# Search over shear strain between [100] and [001] for a given mean nearest-neighbour distance in Ga5Mo2 (P4/mbm)

This section looks for the shear strain between [100] and [001] at which the mean nearest-neighbour distance of Ga5Mo2 (P4/mbm) is 2.6744 Å, within 0.0008 Å. All runs use PBEsol in SIESTA 5.4.2. The accessible settings are limited to 0, +1.8, +3.6 and +5.4 %, and no intermediate values can be run.

At 0 %, the first run gives 2.6758 Å.

With the first run at the end of the available range and its result too high, all remaining candidates lie on one side. +3.6 % is tried next and gives 2.6674 Å.

Between 0 % and +3.6 % the target is crossed, so a run at +1.8 % follows, giving 2.6719 Å.

Between the neighbouring settings 0 % and +1.8 % lies the target of 2.6744 Å, but neither result is within the tolerance. The nearest result belongs to 0 %, at 2.6758 Å. Interpolating linearly between the two gives about +0.6 % as the point where the target would be reached.